## Among crystals that contain cadmium, one crystal with the wanted minimum direct gap

One at a time, 13 crystals that contain cadmium are examined with HSE06 in VASP to find a crystal whose minimum direct gap comes to 2.691 eV, within 0.100 eV. Relaxation of the crystal structures preceded these calculations and was carried out with PBEsol. The candidates are listed below together with their mean atomic mass, which is known beforehand.

| candidate | structure | mean atomic mass (u) |
|---|---|---|
| Rb2CdCl4 | I4/mmm | 60.74 |
| CdCN2 | I-42d | 38.11 |
| ZrCdAu6Se6 | R3 | 132.81 |
| CdSiH2O4 | Pm | 25.81 |
| CdCu2SiTe4 | I-42m | 97.25 |
| BeCd2Te3 | P3m1 | 102.77 |
| ZnCd5S6 | P3m1 | 68.32 |
| CdSnSbP | R3m | 95.96 |
| Ga2CdS4 | spinel | 54.30 |
| Cd2GeO4 | I-42d | 51.64 |
| Zn2Cd2Te3Se | C2 | 102.17 |
| CdTe | P3_121 | 120.00 |
| Cd3PbSeS3 | P3m1 | 89.95 |

For crystals that contain cadmium, earlier work suggests a general tendency: where the mean atomic mass is higher, the minimum direct gap is mostly smaller. The search makes use of this.

Calculated first, Zn2Cd2Te3Se has a minimum direct gap of 1.755 eV.

With the value below the target, Cd3PbSeS3 is chosen for its lower mean atomic mass of 89.95 u. Its result is 2.011 eV.

The target should lie near a mean atomic mass of 57.49 u, by a straight line through the last two results. Ga2CdS4 has 54.30 u, the nearest value left. The calculation gives 2.757 eV.

This crystal is therefore the one sought, and the search ends here.